This memo describes a search for the share of Zn replaced by Hg at which ZnSe (wurtzite) has a density of 6.92 g/cm³, within 0.10 g/cm³. Each run is a calculation with PBEsol in the unnamed plane-wave code. Only the settings 0, 25, 50, 75 and 100 % can be used for the calculations.

We start at 100 %, which gives 8.04 g/cm³. The starting setting sat at the edge of what is available, and the value it produced is too high. That leaves only settings on one side. Running 75 % next gives 7.53 g/cm³. A straight line through the last two runs reaches the target at about 45 %. The nearest available setting is 50 %, which gives 6.92 g/cm³. This meets the tolerance, and no further runs are needed.

The following table gives each run in turn, in the same order as the calculations were done.

```json
[
  {"share replaced (%)": 100, "density (g/cm³)": 8.04},
  {"share replaced (%)": 75, "density (g/cm³)": 7.53},
  {"share replaced (%)": 50, "density (g/cm³)": 6.92}
]
```